Worked exercise: using PBE in CP2K 2026.2, determine the biaxial strain in the (0001) plane for which the band gap of YIn2BiO6 (P-3m1) equals 1.243 eV to within 0.020 eV. The crystal structures had been relaxed beforehand with PBEsol. We are restricted to the settings 0, +1.5, +3 and +4.5 %, since runs are possible at these and at no others.

The opening run is made at +4.5 %, and it returns 1.659 eV. The opening run, at an extreme setting, gave too high a value. That leaves settings on a single side. Next is +1.5 %, with a result of 1.368 eV. The straight line through the last pair of points crosses the target at about +0.2 %, so the next run is at 0 %, the nearest setting. It yields 1.249 eV. This is within the tolerance, so the search stops here.